For ZrGeTe (P4/nmm), the strain along [001] under uniaxial stress yielding a volume per atom of 20.62 Å³ to within 0.02 Å³ is sought. LDA calculations with the unnamed code are used for this purpose. Calculations were restricted to -2.4, -1.2, 0, +1.2 and +2.4 %.

At 0 %, a value of 20.59 Å³ is obtained.

The value obtained so far was too low. Since stretching a crystal usually gives it more volume, the search was moved to +2.4 %, where 20.76 Å³ was obtained.

Since the target lies between the results at 0 % and +2.4 %, a run at +1.2 % is performed next, yielding 20.67 Å³.

No setting meets the tolerance. The neighbouring settings 0 % and +1.2 % give results either side of the target of 20.62 Å³, but neither lies close enough. The nearer is 0 %, with 20.59 Å³, and a straight line between the two results reaches 20.62 Å³ at about +0.5 %.